Among 12 crystals that contain tantalum, we look for a band gap of 2.840 eV within 0.200 eV, calculating one candidate after another with RPBE in ABINIT. The crystal structures had been relaxed with PBE before these calculations. For every candidate, the mean atomic mass is known beforehand and given below.

| candidate | mean atomic mass (u) |
|---|---|
| LiTaO3 (R3c) | 47 |
| ScTaO4 (P-4m2) | 48 |
| TiTaSiGe (Pmm2) | 82 |
| Li2TaNbO6 (R3) | 38 |
| Li2TaNbS6 (R3) | 48 |
| Ti2TaRu3Ge3 (Amm2) | 89 |
| ScTaPb2O6 (Fm-3m) | 74 |
| YTaO4 (P2/c) | 56 |
| ZrTaSi2Ge2 (C2) | 79 |
| HfTaN2 (P-6m2) | 97 |
| TaPb2BiO6 (Fm-3m) | 90 |
| Ti2TaPd3Ge3 (Amm2) | 90 |

Earlier results for crystals that contain tantalum show that those with a higher mean atomic mass mostly have a smaller band gap. This guides the choice of candidates. First, LiTaO3: the result is 3.879 eV. To bring the value down, the next candidate has a higher mean atomic mass. This is ScTaO4 at 48 u, giving 2.730 eV. This is within the tolerance, so this crystal is the one sought.